The aim is to find, among 10 crystals that contain gallium, one with a density of 4.62 g/cm³, within 0.20 g/cm³. Candidates are calculated one by one with AM05 in VASP 6.6.1. Each candidate's mean atomic mass is available in advance, as listed here.

\begin{tabular}{lrr}
\hline
candidate & structure & mean atomic mass (u) \\
\hline
BaMgGa & P4/nmm & 77.1 \\
GaBP2 & P-4m2 & 35.6 \\
Ga3Sb2P & Imm2 & 80.6 \\
Cr2Ga & I4/mmm & 57.9 \\
AlGa2InSb2AsP & Cm & 78.8 \\
ScAl2GaN4 & P4/mmm & 28.1 \\
Ga2Te5 & I4/m & 111.1 \\
CaGa2 & R-3m & 59.8 \\
GaIr3 & Cu3Au type & 161.6 \\
Ga2In4Sb3As3 & P3m1 & 99.1 \\
\hline
\end{tabular}

Trend from earlier results, limited to crystals that contain gallium: higher mean atomic mass, mostly higher density. Candidates are picked accordingly.

First calculated: GaBP2, at 3.82 g/cm³. Too low. The next choice is CaGa2, whose mean atomic mass is higher at 59.8 u. It yields 4.18 g/cm³. The straight line through the last two results reaches the target at a mean atomic mass of about 89.4 u, and Ga3Sb2P (80.6 u) is closest among those left. It gives 5.24 g/cm³. A linear estimate from the last two results gives a mean atomic mass of about 68.4 u. The closest remaining candidate is BaMgGa (77.1 u), which yields 4.30 g/cm³. The result falls short of the target. Next is a crystal with a higher mean atomic mass, AlGa2InSb2AsP (78.8 u), which gives 4.96 g/cm³. After five runs, no match was found. The results so far and the rule that guided the search place the wanted mean atomic mass between 77.1 u and 78.8 u, and no untried candidate falls in that range. The closest result was that of BaMgGa, at 4.30 g/cm³.